We search 15 films that contain tin for a surface energy of 0.26 J/m², within 0.04 J/m², running r2SCAN in VASP 6.6.1 for one candidate at a time.

We start from the mean nearest-neighbour distance of each candidate, known from earlier calculations:

| candidate | crystal structure | film | mean nearest-neighbour distance (Å) |
|---|---|---|---|
| SnS2(001) | Fd-3m | 10.4 Å | 2.525 |
| BaSnS2(010) | P2_1/c | 6.2 Å | 2.678 |
| Ag2Pd3Sn(010) | C2/m | 6.2 Å | 2.735 |
| ZnSnO3(0001) | R-3 | 14.0 Å | 1.997 |
| Si2GeSnC2(010) | Cm | 6.9 Å | 1.965 |
| Si4SnC(100) | Imm2 | 3.6 Å | 2.083 |
| SnTe(110) | rock salt | 11.3 Å | 3.064 |
| SnPbTe2(110) | P4/mmm | 6.4 Å | 2.946 |
| MgSnAs2(110) | I-42d | 6.5 Å | 2.577 |
| AuSn(110) | CsCl type | 9.9 Å | 2.956 |
| Ag2PdSn(100) | Pmmn | 9.4 Å | 2.783 |
| ZnSnAs2(110) | I-42d | 10.3 Å | 2.491 |
| CuAg2Sn(100) | Pmmn | 4.6 Å | 2.780 |
| Sn3Te2Se(010) | C2/m | 6.6 Å | 2.977 |
| SnPb4S5(010) | Immm | 8.7 Å | 2.864 |

The choice is guided by earlier results for films that contain tin, where a larger mean nearest-neighbour distance mostly went along with a lower surface energy. For ZnSnAs2(110), the first crystal calculated, the surface energy is 0.67 J/m². The last value is too high. A larger mean nearest-neighbour distance points to SnPbTe2(110), at 2.946 Å, which gives 0.14 J/m². A linear estimate based on the last two results gives a mean nearest-neighbour distance of about 2.843 Å. The closest remaining candidate, SnPb4S5(010) with 2.864 Å, gives 0.28 J/m². This is the crystal we were looking for, so the search ends here.